This search asks which of 12 crystals that contain carbon reaches a volume per atom of 8.3 Å³, with a tolerance of 0.2 Å³. The calculations use PBE in VASP and treat the candidates one by one.

To guide the search, we use the mean atomic mass, which is already known for every candidate and is listed in the following table.

```
candidate,structure,mean atomic mass (u)
SiB4C,P4/mmm,14
Si2C3,R-3m,18
WC,P6_3/mmc,98
Si3C3N8,Pm,17
SiC,P3_221,20
B3C2,Pm-3m,11
ZrMo2C2,P4/nmm,61
PdC,Cmcm,59
CoC,rock salt,35
Mg4C3,P6/mmm,19
B3C2,P-6m2,11
Pt2C,I4/mmm,134
```

A helpful pattern comes from earlier results for crystals that contain carbon: when the mean atomic mass is higher, the volume per atom is mostly larger too. We use this to decide where to look.

We begin with Si2C3, whose volume per atom comes out as 10.4 Å³. The result is too high. Following our rule, we turn to B3C2 (Pm-3m), which has a lower mean atomic mass of 11 u, and obtain 7.0 Å³. Since the result is too low, the next candidate should have a higher mean atomic mass. Si3C3N8, at 17 u, gives 8.4 Å³. With this result we have found the crystal we were after, and no further calculations are needed. In total, the search for 8.3 Å³ took three runs.